Which strain along [1-100] under uniaxial stress gives Ta3Nb3Ru2C4 (P-3m1) a transverse strain of -0.50 %, within 0.05 %? We answer this with PBE calculations in VASP. Runs are available at -2, -1, +1 and +2 % and at no other setting, so the answer must be one of these.

We start with +1 % and obtain -0.25 %. So far the result is too high. We know that a crystal that is stretched in one direction usually shrinks across it. This points us to +2 %, and the run there gives -0.50 %. The result matches -0.50 % within the tolerance, which ends the search.